Searching among crystals that contain zinc for a chosen density

Which of 12 crystals that contain zinc has a density of 4.96 g/cm³, within 0.10 g/cm³? The density is calculated with PBEsol in VASP, one candidate at a time.

The table below gives the known mean atomic mass of every candidate.

| candidate | mean atomic mass (u) |
|---|---|
| ZnCd7S8 (P3m1) | 69.3 |
| Zn2CdSe3 (P3m1) | 80.0 |
| Mg2ZnCd2Te5 (R3m) | 97.7 |
| ZnAuP3 (C2/m) | 71.1 |
| MgZnS2 (P-4m2) | 38.5 |
| Zn3CdTeS3 (R3m) | 66.5 |
| ZrZnCu2Se4 (I-42m) | 74.9 |
| ZnPdPb8 (C222) | 182.9 |
| Zn5CdSe4S2 (R3) | 68.3 |
| Zn2In2CdO6 (R3m) | 51.7 |
| NaZnHCl2 (Pmmm) | 32.1 |
| Na2ZnHgH6 (Fm-3m) | 31.8 |

Previous results for crystals that contain zinc reveal that the mean atomic mass and the density tend to rise together, those with a higher mean atomic mass mostly having a higher density. This helps to narrow the search. The search starts with ZnPdPb8, which gives 11.09 g/cm³. Since the value is too high, the next candidate should have a lower mean atomic mass. Zn3CdTeS3, with 66.5 u, gives 4.87 g/cm³. This crystal is therefore the one sought, and the search ends here.